# Screening crystals that contain sulfur for a target effective electron mass

Which of 11 crystals that contain sulfur has an effective electron mass of 0.499 mₑ, within 0.005 mₑ? Candidates are calculated one at a time with r2SCAN in GPAW. Geometries were relaxed with PBE+D3(BJ) in a preceding step. From earlier calculations, the candidates have the following values of band gap:

| candidate | structure | band gap (eV) |
|---|---|---|
| Hf3Se2S4 | P-3m1 | 0.399 |
| PtSnS4 | P3m1 | 0.949 |
| W2Se3S | P3m1 | 0.922 |
| MoS2 | P6_3/mmc | 0.868 |
| W2Mo2SeS7 | P3m1 | 0.659 |
| MoSeS | P-3m1 | 0.667 |
| WMoS4 | P-6m2 | 0.903 |
| WSeS | P-3m1 | 0.832 |
| Ga2SeS | P6_3mc | 1.571 |
| WSeS | R3m | 0.937 |
| GaInS2 | P6_3mc | 1.406 |

In earlier results on crystals that contain sulfur, band gaps and effective electron masses mostly move in opposite directions, a larger band gap going with a smaller effective electron mass. The search relies on this. The search starts with W2Se3S, whose effective electron mass comes out as 0.469 mₑ. Next, with a smaller band gap: WSeS (P-3m1) (0.832 eV), giving 0.496 mₑ. This crystal is the one sought, and the search ends.